## Matching a wanted defect formation energy across point defects in crystals that contain nitrogen

Which of 16 point defects in crystals that contain nitrogen has a defect formation energy of 1.7 eV, within 0.2 eV? The defect formation energy is calculated with MACE-MPA-0 in MACE 0.3.16, one candidate at a time.

The outward shift of the neighbours of every candidate is already known from earlier calculations. The table lists these values.

| candidate | crystal structure | defect | mean outward shift of neighbours (Å) |
|---|---|---|---|
| Ga3AlN4 | Pm | N vacancy (site 1 of 4), cell of 31 atoms | -0.075 |
| ZrHf3C2N2 | Pmm2 | Hf vacancy (site 3 of 3), cell of 31 atoms | 0.099 |
| LiMgN | Pnma | Mg vacancy, cell of 23 atoms | -0.004 |
| Zr2HfN3 | I4/mmm | Zr vacancy, cell of 29 atoms | 0.058 |
| HfTaCN | Cm | C vacancy (next to 1 Hf and 5 Ta), cell of 23 atoms | 0.034 |
| AlGaIn2N4 | Pm | Ga vacancy, cell of 31 atoms | 0.223 |
| AlGaB4N6 | P3m1 | Al-on-Ga antisite, cell of 48 atoms | -0.032 |
| ScInN2 | P4/mmm | In-on-Sc antisite, cell of 32 atoms | 0.036 |
| In6P5N | C222 | P vacancy (site 1 of 3), cell of 23 atoms | -0.189 |
| Si2GeN4 | Cc | N vacancy (site 2 of 4), cell of 27 atoms | -0.098 |
| TaNb3N4 | Pmm2 | N vacancy (next to 5 Nb and 1 Ta), cell of 31 atoms | -0.005 |
| Hf2TiC2N | I4mm | C vacancy (next to 5 Hf and 1 Ti), cell of 29 atoms | 0.084 |
| TaWMo2N4 | P3m1 | N vacancy (next to 1 Mo and 3 W), cell of 31 atoms | -0.332 |
| GaAlN2 | P3m1 | N vacancy (next to 4 Ga), cell of 31 atoms | -0.082 |
| Li2AlAgN2 | Pmn2_1 | Ag vacancy, cell of 23 atoms | -0.237 |
| MoN | P6_3mc | N vacancy (site 1 of 2), cell of 31 atoms | -0.069 |

For point defects in crystals that contain nitrogen, earlier results link outward shift of the neighbours and defect formation energy: where the outward shift of the neighbours is larger, the defect formation energy is mostly higher. This trend guides the choice.

Starting with the Ga vacancy in AlGaIn2N4, the defect formation energy comes out as 6.2 eV. The result is too high. With a smaller outward shift of the neighbours of -0.075 Å, the N vacancy in Ga3AlN4 is next and gives 4.5 eV. Above the target: the next choice is the Ag vacancy in Li2AlAgN2, with a smaller outward shift of the neighbours of -0.237 Å, giving -0.8 eV. Linear estimate for the outward shift of the neighbours: about -0.161 Å. The nearest remaining candidate, the P vacancy in In6P5N at -0.189 Å, gives 1.8 eV. That meets the tolerance. The search ends here after four runs.